We want to find the biaxial strain in the (0001) plane that brings the phonon-limited electron mobility at 300 K of GeC (R-3m) to 356 cm²/(V s), within 10 cm²/(V s). The phonon-limited electron mobility at 300 K is calculated with PBEsol, using Quantum ESPRESSO 7.5. Mobilities combine HSE06 bands (VASP) with GGA electron–phonon couplings (Quantum ESPRESSO). The available settings are limited to -2.4, -1.2, 0, +1.2 and +2.4 %, and no runs are possible between or beyond them.

The first run, at 0 %, gives 461 cm²/(V s). This is too high, and one run alone does not show which way to go, so a second run is made at -2.4 %. It gives 589 cm²/(V s). The straight line through the last two points crosses the target at about +2.0 %. Running at +2.4 %, the closest available setting, gives 300 cm²/(V s). A linear estimate from the last two runs puts the target at about +1.5 %. We run the nearest available setting, +1.2 %, and get 359 cm²/(V s). That result is close enough to 356 cm²/(V s), and the search stops.